Worked problem: a target bulk modulus among crystals that contain cadmium

The task is to find, among 12 crystals that contain cadmium, one with a bulk modulus of 109.7 GPa within 3.0 GPa. Each candidate is calculated in turn with PBE in VASP.

Earlier calculations give the following values of volume per atom for the candidates.

| candidate | volume per atom (Å³) |
|---|---|
| MgCd2S3 (P6_3mc) | 25.074 |
| MgCd3Te2Se2 (P3m1) | 32.523 |
| BaCd2P2 (P-3m1) | 26.231 |
| MgZn2CdTe4 (Cm) | 32.332 |
| Mg4CdSe5 (R3m) | 27.472 |
| Cd2Sn3O8 (C2/m) | 14.295 |
| BaCd2As2 (P-3m1) | 28.447 |
| MgZnCdO3 (Imm2) | 13.720 |
| ZnCd3SeS3 (P3m1) | 25.483 |
| Sc2CdS4 (I-4) | 27.578 |
| Cd2SnSe3 (P-3m1) | 24.982 |
| ScInCdO4 (R3m) | 14.240 |

Among crystals that contain cadmium, a larger volume per atom has mostly gone with a lower bulk modulus in earlier results, so the search uses this as a guide.

First comes BaCd2As2. Its bulk modulus is 44.6 GPa. That is too low, so a crystal with a smaller volume per atom comes next: Cd2Sn3O8, with a volume per atom of 14.295 Å³. It gives 102.9 GPa. Since the value is too low, the search moves to a smaller volume per atom. The choice is MgZnCdO3 (13.720 Å³), which gives 111.3 GPa. Here the crystal meets the target of 109.7 GPa, and no further candidates need checking.